### Screening films that contain barium for a target electron affinity

This search covers 11 films that contain barium. The target electron affinity is 1.228 eV, within 0.060 eV. Candidates are calculated one after the other with PBE in VASP.

Known values of band gap from earlier calculations are given in the table for each candidate.

| candidate | crystal structure | film | band gap (eV) |
|---|---|---|---|
| Ba2MnO3(001) | C2/c | 19.0 Å | 0.583 |
| BaMg2P2(11-20) | P-3m1 | 11.0 Å | 1.201 |
| BaO2(001) | I4/mmm | 13.8 Å | 2.432 |
| BaAg2S2(11-20) | P-3m1 | 4.4 Å | 1.268 |
| Ba2ScTaS6(11-20) | R-3 | 14.1 Å | 0.997 |
| BaLiBi(10-10) | P-62m | 21.8 Å | 0.431 |
| BaCl2(110) | fluorite | 15.5 Å | 4.802 |
| Ba2TiO4(001) | I4/mmm | 13.5 Å | 1.831 |
| BaSrF4(100) | Pmn2_1 | 8.0 Å | 5.881 |
| Ba2AgAuBi2(11-20) | P-6m2 | 5.0 Å | 0.701 |
| BaWO4(001) | I4_1/a | 9.7 Å | 4.494 |

The choice uses a trend seen before in films that contain barium. Crystals of this kind with a larger band gap mostly have a smaller electron affinity.

1. Start with Ba2AgAuBi2(11-20). The run gives 2.857 eV.
2. Too high. So the next candidate has a larger band gap. This is BaWO4(001), at 4.494 eV. Result: 2.451 eV.
3. Above the target. Next candidate: BaSrF4(100), with a larger band gap of 5.881 eV. Result: 1.103 eV.
4. The last result is too low, so the search moves to a smaller band gap. BaCl2(110) (4.802 eV) gives 1.381 eV.

Status after four runs: no crystal found. The wanted band gap lies between 4.802 eV and 5.881 eV, according to the data and the search rule. No candidate left to try has a band gap in this window. The closest result came from BaSrF4(100) (1.103 eV).